Finding the biaxial strain in the (10-10) plane that gives ScTlS2 (P6_3/mmc) the wanted mean nearest-neighbour distance

The goal is a mean nearest-neighbour distance of 2.7426 Å for ScTlS2 (P6_3/mmc), within 0.0010 Å. We vary the biaxial strain in the (10-10) plane and calculate each setting with PET-OMat-S in UPET. The workflow accepts only -1.2, 0, +1.2 and +2.4 % as settings, so the answer has to come from this list.

We start at 0 % and get 2.7619 Å.

With the value too high, we turn to −1.2 %, because stretching a crystal usually moves its atoms apart. This run gives 2.7432 Å.

That is within the tolerance, so no further runs are needed.